Using UPET with PET-OMAD-S, I searched for the share of Na replaced by Ag at which the Poisson's ratio of NaLiS (half-Heusler) comes to 0.3778, within 0.0010. Calculations were possible at 0, 25, 50 and 75 %, and at no other settings.

The first calculation, at 25 %, gives 0.3736. That's too low, and one run doesn't show which way to go, so the next is at 0 %. It gives 0.3781. This one is inside the tolerance, and the search ends with two runs.